Question: at which pressure does the change in volume per atom of In3CuAg2Au9 (P3m1) reach −4.108 %, within 0.300 %? Calculations with MACE-MPA-0 in MACE are used to answer it. Runs are possible only at the following settings: 2, 4, 6 and 8 GPa.

The search starts at 2 GPa, which gives −2.299 %. Because the starting setting lies at the edge of the range and its result is too high, the remaining settings all lie on one side. Of these, 6 GPa is run next and yields −5.965 %. The last two runs define a straight line that meets the target at about 4.0 GPa. At 4 GPa, the nearest setting available, the result is −4.260 %. This meets the target of −4.108 % within the tolerance, and the search is complete after three runs.